Using PET-OMAD-S in UPET 0.3.1, we calculate the transverse speed of sound of one candidate at a time, looking among 14 crystals that contain tantalum for one that gives 1.9 km/s within 0.1 km/s.

Before we start, it helps to look at the volume per atom of each candidate, which is known from earlier calculations.

| candidate | structure | volume per atom (Å³) |
|---|---|---|
| TaNbBi2 | Pc | 22.41 |
| Hf3Ti2TaN6 | C2/m | 10.58 |
| TaNb3Sb4 | Pmm2 | 20.75 |
| HfTa3C4 | P4/mmm | 11.21 |
| Ta6AlGeC4 | P-6m2 | 12.99 |
| TiTaC2 | P4/mmm | 10.44 |
| Ti4TaNbRu6 | Amm2 | 14.61 |
| TaB | rock salt | 11.92 |
| ZrTa2C3 | Immm | 11.43 |
| Ta2Ag | Fmmm | 17.21 |
| TaNbN2 | P2/m | 10.50 |
| HfTaVC2 | R3m | 12.25 |
| Ta2NbN3 | R32 | 10.65 |
| TiTaAg2 | P-6m2 | 16.73 |

When we look at earlier results for crystals that contain tantalum, a larger volume per atom tends to go with a lower transverse speed of sound. That gives us a sensible way to choose.

1. First up is TaNbN2, for which we obtain 3.3 km/s.
2. Too high. The next candidate should have a larger volume per atom, so we take Ta2Ag, at 17.21 Å³, and get 1.7 km/s.
3. If the volume per atom and the result were linked by a straight line, the target would sit at about 16.37 Å³. We choose TiTaAg2, whose volume per atom of 16.73 Å³ is closest, and get 1.9 km/s.

This is within the tolerance of the target, so this crystal is the one we were looking for.